The goal is a density of 3.50 g/cm³ for Al2SbP (R3m), within 0.01 g/cm³. We look for the pressure that gives it. The runs use PBE in VASP 6.6.1. Nothing between the listed points is computed. The available settings are 0, 0.5, 1 and 2 GPa.

At 0.5 GPa, the first run gives 3.42 g/cm³.

Right now we are too low. From physics, pressure raises the density. So the next run should use 2 GPa. That run gives 3.50 g/cm³.

That is close enough to the target. The search took two runs.